The biaxial strain in the (111) plane is varied until the mean nearest-neighbour distance of AlAs (zinc blende) comes to 2.4560 Å, within 0.0008 Å. The runs use PBE+D3 in Quantum ESPRESSO 7.5. The available settings are -0.8, 0, +0.8 and +1.6 %, and no others can be run.

A first run at +1.6 % gives 2.4710 Å. So far the result is too high. It is known that stretching a crystal usually moves its atoms apart. This points to +0.8 % as the next setting, which gives 2.4696 Å. The last step went the right way but not far enough. The next run, further on at 0 %, gives 2.4680 Å.

The target is still ahead in the same direction. The next run is at -0.8 %. It gives 2.4557 Å. That meets the target within the tolerance, so the search finishes with four runs. An interpolation between the runs puts exactly 2.4560 Å at about -0.780 %.